Finding the right biaxial strain in the (001) plane for a chosen maximum zone-centre phonon frequency without LO shift in Zr3HfO8 (P-42m)

The question here is which biaxial strain in the (001) plane brings the maximum zone-centre phonon frequency without LO shift of Zr3HfO8 (P-42m) to 677 cm⁻¹, within 2 cm⁻¹. We answer it with PBEsol calculations in VASP 6.6.1. Only -1, 0, +1 and +2 % are available as settings for the runs.

The search opens at 0 %, with a result of 707 cm⁻¹. The value is above the target, and it is not yet clear which way the setting should change. At +2 % the result is 678 cm⁻¹. This is close enough to the target of 677 cm⁻¹, and the search stops.